### Identifying a crystal with a given Drude plasma energy among crystals that contain hafnium

Objective: one of 16 crystals that contain hafnium with a Drude plasma energy of 3.14 eV, to within 0.10 eV. Method: r2SCAN in the unnamed plane-wave code, one candidate per run.

The Fermi velocity of the candidates, known from previous calculations, is listed below.

| candidate | mean Fermi velocity (×10⁵ m/s) |
|---|---|
| HfNbB2 (R-3m) | 6.9 |
| HfZn3 (Fm-3m) | 6.2 |
| Hf2CN (P-3m1) | 5.8 |
| HfCd3 (I4/mmm) | 4.9 |
| HfNbC2 (R-3m) | 6.7 |
| HfNbC2 (P4/mmm) | 7.5 |
| HfWCN (P3m1) | 3.6 |
| HfNbCN (P3m1) | 3.0 |
| Hf2AlC (R-3m) | 6.1 |
| HfWC2 (P-3m1) | 4.0 |
| Hf2AlN (R-3m) | 5.5 |
| ZrHfN2 (R-3m) | 8.6 |
| HfMoN (P3m1) | 5.8 |
| Hf2C (R-3m) | 3.9 |
| HfMoCN (P3m1) | 3.6 |
| Zr3Hf (Cu3Au type) | 4.5 |

For crystals that contain hafnium, a higher Drude plasma energy is mostly found together with a higher Fermi velocity, according to earlier results. Candidates are chosen accordingly. The first calculation, for HfNbC2 (R-3m), yields 5.83 eV. This is above the target, so the next candidate has a lower Fermi velocity: HfWCN, with a Fermi velocity of 3.6 ×10⁵ m/s. It gives 3.65 eV. Since the result is too high, the next candidate has a lower Fermi velocity. HfNbCN, with 3.0 ×10⁵ m/s, gives 3.12 eV. This crystal is therefore identified as the one sought, and no further candidates are examined.